**Progress report: searching crystals of space group R-3m that contain oxygen for a given minimum direct gap**

The task is to find, among 12 crystals of space group R-3m that contain oxygen, a crystal whose minimum direct gap is 2.012 eV to within 0.070 eV. Each candidate is calculated separately using VASP with SCAN. Before choosing, I collected the volume per atom of each candidate from earlier calculations, as shown in the following table.

```
candidate  volume per atom (Å³)
InAgO2                    14.66
CuScO2                    12.74
ZrHfO4                    10.74
RbBiO2                    18.52
RhAgO2                    11.83
AlCuO2                     9.84
Cs2O                      33.92
LiRhO2                     9.32
B6O                        7.27
ScAuO2                    13.78
InCuO2                    13.67
GaCuO2                    10.92
```

Earlier results for crystals of space group R-3m that contain oxygen show that those with a larger volume per atom mostly have a smaller minimum direct gap, and I used this to guide my choice.

The first calculation, for RbBiO2, gives 1.797 eV.

The value is too low. So the next pick is InAgO2, whose volume per atom is smaller, at 14.66 Å³. It gives 1.475 eV.

The rule of thumb failed for InAgO2, whose result moved away from the target. The volume per atom alone does not settle it, so the search continues. Since the result is too low, I moved to ZrHfO4, whose volume per atom is smaller at 10.74 Å³. The result is 4.116 eV.

Drawing a straight line through the two latest results suggests a volume per atom of roughly 13.86 Å³. The closest remaining crystal is ScAuO2, at 13.78 Å³, which yields 2.033 eV.

With this result, I have found the crystal I was looking for, after four runs.